Among 12 crystals that contain zinc I want to find one with a minimum direct gap of 1.3 eV, within 0.1 eV. The minimum direct gap is computed with HSE06@PBE in GPAW for one candidate after another. For the structures I relied on a prior relaxation with PBE+D3(BJ), a separate method from the one behind these numbers.

For every candidate the mean atomic mass is known in advance, as the following table shows.

| candidate | structure | mean atomic mass (u) |
|---|---|---|
| ZnSiN2 | R3m | 30 |
| MgZnCl4 | C2/m | 39 |
| ZnCdCl4 | P2/m | 53 |
| ZnSnS2 | Cm | 62 |
| ZnGeBr6 | R3 | 77 |
| ZnSn3O4 | Pmm2 | 61 |
| ZnSn5O6 | P4mm | 63 |
| ZnCd2SnO4 | Pmm2 | 59 |
| ZnCd3Se4 | I-42m | 90 |
| ZnSnO3 | C2/m | 46 |
| ZnSn3O4 | Amm2 | 61 |
| Zn2PI | P3m1 | 72 |

Within crystals that contain zinc, earlier results point to a trend: the mean atomic mass and the minimum direct gap mostly move in opposite directions. I choose the next candidate with this in mind.

My first choice is ZnSiN2, with a result of 2.2 eV. The result is too high. The next candidate should have a higher mean atomic mass, so I take MgZnCl4, with 39 u, and obtain 5.9 eV. This goes against the rule of thumb: MgZnCl4 takes me further from the target. So the mean atomic mass is not the whole story, and I keep going. Since the value lies above the target, I choose a crystal with a higher mean atomic mass. This is ZnCd3Se4 (90 u), which gives 1.4 eV. This is close enough to the target of 1.3 eV, so I stop here with this crystal after three runs.